**The density of V2SeO2 (I4_1md) as a function of pressure**

The question is this. At which pressure does the density of V2SeO2 (I4_1md) reach 5.340 g/cm³, within 0.040 g/cm³? We answer it with calculations using PBEsol in VASP. The choice is restricted. Runs are possible at 0, 1.5, 3 and 4.5 GPa, and not at values in between.

At 4.5 GPa, the starting point, the value comes out as 5.637 g/cm³.

Here the result is too high. Since pressure raises the density, we can tell where to look rather than guess. The next run uses 3 GPa, and it yields 5.316 g/cm³. That is close enough to 5.340 g/cm³, and we can stop here.